The question was what pressure brings the maximum atomic spin moment of Mn (Fmmm) to 1.34 μB, give or take 0.02 μB. I searched for the answer with PBE in SIESTA. Any run I do has to be at one of 0, 5, 10, 15 and 20 GPa, as no other settings are possible.

The first calculation was at 0 GPa. It came out at 1.47 μB. The value from my first run was too high, and that run had used the last setting available in that direction. That left one side only, so I tried 10 GPa and got 1.23 μB. Following a straight line through the last two results, I expected the target near 5.4 GPa. So I tried 5 GPa, the nearest setting, and got 1.34 μB. This meets the target of 1.34 μB within the tolerance, and I ended the search after three runs.